The question addressed here is which isotropic strain brings the volume per atom of Rh (fcc) to 14.10 Å³, to within 0.08 Å³, and it is answered by a series of LDA calculations with the unnamed plane-wave code. Within the present set of calculations, the setting can take only the values -3, -2.5, -2, -1.5, -1, -0.5, 0, +0.5, +1, +1.5, +2, +2.5 and +3 %, and values in between are not accessible.

The search opens with a run at 0 %, which gives 13.24 Å³. As the current result is too low and a stretched lattice has more volume per atom, the search continues on the side this indicates, with +2.5 %. That run gives 14.26 Å³. Drawing a straight line through the two most recent results, we estimate that the target is reached near +2.11 %. We therefore run at +2 %, the closest available setting, and obtain 14.05 Å³. That is close enough to the target, so the search stops at this point, having taken three runs.